The question is at which pressure the lattice parameter c of Si2Ge3Sn3 (P3m1) reaches 14.022 Å, to within 0.020 Å. We answer it by calculation with PBE in VASP 6.6.1. It is worth stating the constraint explicitly: the only settings available for runs are 0, 1.5, 3 and 6 GPa.

A first run at 6 GPa yields 13.695 Å. The value so far is too low. Since pressure usually shortens the lattice parameters, the next setting should lie on the side this indicates, and so we take 3 GPa, which gives 13.883 Å. Since the change went the right way but not far enough, the next run is at 1.5 GPa. It gives 14.017 Å. The result is close enough to the target of 14.022 Å, and no further runs are needed.